The task is to find the biaxial strain in its plane that gives PbSe (single layer) an ionisation energy of 4.74 eV, to within 0.02 eV. The ionisation energy is calculated with PBE in GPAW. Runs are possible at -1.2, 0, +1.2 and +2.4 % and at no other setting.

At 0 %, the calculation yields 4.49 eV.

The value falls short of the target. To learn the direction, we try −1.2 %, which gives 4.36 eV.

By a linear estimate, the target lies at about +2.3 %. The closest setting we can use is +2.4 %, which gives 4.73 eV.

With this result the target is met within the tolerance. In total the search took three runs.